Find the pressure for which the density of Sn2TeS (P4/mmm) is 5.833 g/cm³, to within 0.010 g/cm³. The density comes from r2SCAN calculations in the unnamed code. The available settings are 0, 0.5, 1 and 2 GPa. There are no runs at any other setting.

Starting point: 0 GPa, which gives 5.740 g/cm³. We know that pressure raises the density. With the current value too low, that points to 0.5 GPa, and the run there gives 5.796 g/cm³.

Draw a straight line through the last two points: it hits the target near 0.83 GPa. We take 1 GPa, the closest setting, and get 5.855 g/cm³. Between 0.5 GPa and 1 GPa there is no further setting, and the target of 5.833 g/cm³ lies between their results. Neither is close enough. The nearest is 1 GPa with 5.855 g/cm³, and a straight line through the two results crosses 5.833 g/cm³ at about 0.81 GPa.